A chosen band gap sought among crystals that contain aluminium

For 10 crystals that contain aluminium, the aim was to find one with a band gap of 4.9 eV, within 0.2 eV. The band gap was obtained one candidate at a time, with WC in SIESTA. The calculations were done on structures that had previously been relaxed with PBE.

The following table lists the mean atomic mass of each candidate, as already known:

<table>
<tr><th>candidate</th><th>structure</th><th>mean atomic mass (u)</th></tr>
<tr><td>Ta3AlC2</td><td>P6_3/mmc</td><td>98.98</td></tr>
<tr><td>Zn3Al2GaTl3O12</td><td>Cm</td><td>53.57</td></tr>
<tr><td>AlInCdO4</td><td>R3m</td><td>45.46</td></tr>
<tr><td>AlIn5P6</td><td>P-4m2</td><td>65.58</td></tr>
<tr><td>AlF3</td><td>R-3c</td><td>20.99</td></tr>
<tr><td>AlGa2N3</td><td>P-3m1</td><td>34.74</td></tr>
<tr><td>Al4CuAg</td><td>P4/mmm</td><td>46.56</td></tr>
<tr><td>Sc3AlN4</td><td>C2/m</td><td>27.23</td></tr>
<tr><td>YAlO3</td><td>R-3c</td><td>32.78</td></tr>
<tr><td>AlInO3</td><td>R3c</td><td>37.96</td></tr>
</table>

For crystals that contain aluminium, a higher mean atomic mass has been found in earlier results to go mostly with a smaller band gap. The choice was guided by this.

The first candidate taken was Zn3Al2GaTl3O12, and its band gap came out as 0.6 eV. To bring the result up, AlF3 was taken next, as its mean atomic mass of 20.99 u is lower. It gave 7.4 eV. By a linear estimate through the last two results, the target lies at a mean atomic mass of about 32.97 u. Among the remaining candidates, YAlO3 is closest, at 32.78 u, and gave 5.0 eV. This crystal is therefore the one that was looked for, and the search was ended there.